Search over biaxial strain in the (001) plane for Ni2PdIrSi2Ge2 (Pm): the in-plane stress should come to 3.7 GPa within 0.4 GPa. Calculations: PBEsol, the unnamed code. Only the settings -1.5, -0.75, +0.75 and +1.5 % are open for runs.

Run 1 at +0.75 % yields 2.0 GPa.

The value so far is too low. Since more stretching needs more tensile stress, the next setting is +1.5 %, which gives 3.8 GPa.

That lies close enough to the target of 3.7 GPa, and the search stops here after two runs.

Exactly 3.7 GPa corresponds to about +1.458 %, by interpolation.